I wanted to know at which biaxial strain in the (001) plane the density of Zr2Ni (I4/mcm) would come to 7.07 g/cm³, within 0.01 g/cm³. This was worked out with PBE calculations in CP2K. Runs were possible only at the settings 0, +1, +2 and +3 %, so the calculations were limited to these values.

I started at 0 %, which gave 7.25 g/cm³. At this point the value was too high. From physics, stretching a crystal usually lowers its density. Following this, +2 % was run next and gave 7.13 g/cm³.

A straight line through the last two runs reached the target at about +3.0 %. The nearest available setting was +3 %, which gave 7.07 g/cm³. This met the target: at +3 %, the value was 7.07 g/cm³, after three runs in total.

The runs were recorded in the table below in the same order as they were made.

| strain (%) | density (g/cm³) |
|---|---|
| 0 | 7.25 |
| 2 | 7.13 |
| 3 | 7.07 |